### Adjusting the shear strain between [0001] and [11-20] to set the Fermi velocity of Ru (hcp)

Let us ask at what shear strain between [0001] and [11-20] the Fermi velocity of Ru (hcp) equals 6.642 ×10⁵ m/s, allowing a tolerance of 0.007 ×10⁵ m/s. The answer comes from calculations with r2SCAN, made in the unnamed plane-wave code. We are restricted to the settings 0, +1.5, +3 and +4.5 %, since these are the only ones for which calculations can be run.

The search starts at 0 %, where the calculation gives 6.712 ×10⁵ m/s.

The first run used a setting at one end of the available range, and its value came out too high. Only the settings on one side of it therefore remain, and the next is +1.5 %, which gives 6.697 ×10⁵ m/s.

This is closer, but not yet close enough. Going further in the same direction, to +3 %, we obtain 6.645 ×10⁵ m/s.

With this result inside the tolerance, the search is complete. It took three runs.